The aim is to find the strain along [100] under uniaxial stress at which KInSeO (Pmm2) has a Fermi velocity of 3.26 ×10⁵ m/s, within 0.02 ×10⁵ m/s. The Fermi velocity is calculated with LDA in SIESTA 5.4.2. The available settings are limited to -2.4, -1.2, 0, +1.2 and +2.4 %.

We start at +2.4 %, which gives 3.17 ×10⁵ m/s.
The first run sat at the limit of the available settings and fell short of the target. The next run, with +1.2 %, gives 3.27 ×10⁵ m/s.
The result lies within the tolerance, so the search stops here.
By interpolation, the setting for exactly 3.26 ×10⁵ m/s is about +1.32 %.